The aim is to find the pressure at which the density of AlInO3 (cubic perovskite) reaches 6.182 g/cm³, to within 0.010 g/cm³. This is answered with PBE calculations in SIESTA. It should be borne in mind that the workflow permits runs at 0, 3, 6 and 9 GPa alone.

Run one is made at 0 GPa and gives 6.089 g/cm³.

It is known that pressure raises the density. With the present value too low, the search therefore moves to 3 GPa, which returns 6.189 g/cm³. The search therefore stops at 3 GPa, where the value of 6.189 g/cm³ meets the target of 6.182 g/cm³. In all, two runs were needed.